Runs with WC in SIESTA are used to pin down the pressure at which the product of resistivity and mean free path of Na (bcc) equals 10.45 ×10⁻¹⁶ Ω m², to within 0.20 ×10⁻¹⁶ Ω m². We can run at 0, 2, 4 and 8 GPa and at no other settings.

First run at 4 GPa: 11.47 ×10⁻¹⁶ Ω m². Too high so far. A second run at 0 GPa is needed to see which way to move. Result: 14.05 ×10⁻¹⁶ Ω m². The change was in the wrong direction, so 8 GPa, on the opposite side, is tried next. It gives 10.43 ×10⁻¹⁶ Ω m². This meets the target of 10.45 ×10⁻¹⁶ Ω m² to within the tolerance, and the search ends. If one interpolates between the runs, the setting for exactly 10.45 ×10⁻¹⁶ Ω m² comes out near 7.92 GPa.